The aim of this series of runs is to find the biaxial strain in the (001) plane at which the density of Ge3SnSe4 (C2/m) reaches 6.03 g/cm³, within 0.01 g/cm³. Each run is a PBEsol calculation in GPAW 26.7.0. Because runs are possible only at -1, -0.5, 0, +0.5 and +1 %, any setting outside this list lies beyond what the data set can address.

A first calculation at 0 % returns 5.99 g/cm³. The result up to here was too low. Given that stretching a crystal usually lowers its density, the appropriate next setting was −1 %, and it gave 6.07 g/cm³.

A linear estimate from the last two runs places the target near −0.50 %, so the next run is made at the nearest available setting, −0.5 %. It yields 6.03 g/cm³. As this lies within the tolerance of the target, the search ended at this point.

For reference, the following table gives each of these runs in the sequence in which they were performed.

| strain (%) | density (g/cm³) |
|---|---|
| 0 | 5.99 |
| −1 | 6.07 |
| −0.5 | 6.03 |